### Biaxial strain in the (0001) plane required for a target density in MgZnSeS (P3m1)

The question considered is which biaxial strain in the (0001) plane brings the density of MgZnSeS (P3m1) to 3.52 g/cm³, with a tolerance of 0.01 g/cm³. It is answered by PBE calculations in VASP. The search is restricted to the computed settings, namely -2, -1, 0, +1 and +2 %.

The run at 0 %, the first of the series, gives 3.57 g/cm³. As stretching a crystal usually lowers its density, and the value obtained so far was too high, the search continued with +2 %. The result was 3.48 g/cm³.

A straight line through the last two runs reaches the target at about +1.1 %. The nearest available setting is +1 %, which gives 3.52 g/cm³. This value lies within the tolerance of the target, and the search stops after three runs.